# Matching a set elastic constant C12 among crystals that contain copper

Using PET-MAD-S 1.6 in UPET 0.3.1, candidates from 11 crystals that contain copper are calculated in turn to find an elastic constant C12 of 34 GPa, within 7 GPa. Earlier calculations give the volume per atom of every candidate:

```
candidate	structure	volume per atom (Å³)
TiCuAgRu	I-4m2	14.40
InCuSe2	P-4m2	24.57
CuAuSn	R-3m	19.12
InCuPd2	P-6m2	17.85
LiCuIBr	P3m1	26.58
NbCuPtRu	P4mm	14.75
ZnCu2SiS4	I-4	17.94
NaCuSnN2	P-4m2	15.43
TiTaCu2	Heusler	14.56
CsTiCuN2	P-4m2	17.85
AlCuAgIr	P3m1	14.44
```

Earlier results for crystals that contain copper show that those with a larger volume per atom mostly have a lower elastic constant C12. This guides the choice. A first calculation for InCuPd2 gives 126 GPa. That is too high, so the next candidate should have a larger volume per atom: InCuSe2, with 24.57 Å³, which gives 31 GPa. That matches the target of 34 GPa within the tolerance. Search done after two runs.